Target: a band gap of 4.5 eV (within 0.1 eV) for Cs2SnCl6 (Fm-3m). The thickness of a film with (110) faces is varied and each setting is calculated with HSE06@PBE in GPAW. Before these calculations, all structures had been relaxed with PBEsol. The entries for this crystal cover 3.7, 7.3, 11 and 14.6 Å and no other settings.

A first calculation at 14.6 Å yields 4.0 eV. Because the first run, at the end of the range, gave too low a value, all remaining candidates lie on one side. The next is 11 Å, with a result of 4.1 eV.

The last step went the right way but not far enough, so 7.3 Å is next. It gives 4.3 eV. The change was in the right direction but too small. A run further on, at 3.7 Å, gives 4.5 eV. This value is close enough to 4.5 eV, so no further runs are needed. Total: four runs.